Which of 11 crystals that contain silicon has an effective hole mass of 2.72 mₑ, within 0.10 mₑ, was determined by calculating the effective hole mass of the candidates one by one with vdW-DF-cx in SIESTA. The crystal structures had been relaxed beforehand with PBE.

The band gap of each candidate, as known from earlier calculations, is listed in the following table.

```
candidate	structure	band gap (eV)
ZnSiN2	R3m	0.68
CaGa2Si2O8	P-3c1	3.79
ZrSi3O8	P2/m	1.16
Si4Ge5Sn	Imm2	0.35
Si5GeN8	Pm	3.92
SiGe2SnO8	Cmm2	1.17
Mg2TiSiO6	Cm	2.03
Zr3Si3N8	R-3m	0.99
SnSiO4	C2	2.45
Si2GeN4	Pm	3.39
SiSn3C4	Amm2	0.86
```

Earlier results for crystals that contain silicon show that those with a larger band gap mostly have a larger effective hole mass. This trend was used to guide the choice of candidates. Initially, Zr3Si3N8 was calculated, and its effective hole mass was found to be 0.62 mₑ. A crystal with a larger band gap was required, since the result was too low. For CaGa2Si2O8, with 3.79 eV, the calculation yielded 2.73 mₑ. Since this result lies within the tolerance, the search was concluded with this crystal.